At which biaxial strain in the (001) plane does the minimum direct gap of Cu3AgO2 (Cmce) come to 0.561 eV, within 0.008 eV? Calculations with PBE+D3(BJ)+U in VASP are used to answer this. The geometries were taken from an earlier relaxation with r2SCAN. Calculations are available only at the following settings: -2, -1, 0, +1 and +2 %.

Starting at 0 %, the result is 0.524 eV. The value is too low. As a single run gives no direction, a second is made at +2 %, giving 0.604 eV. On a straight line through the two latest runs, the target falls at about +0.9 %. At +1 %, the nearest setting, the value is 0.563 eV. That is close enough to 0.561 eV, and no further runs are made. In total three runs were needed.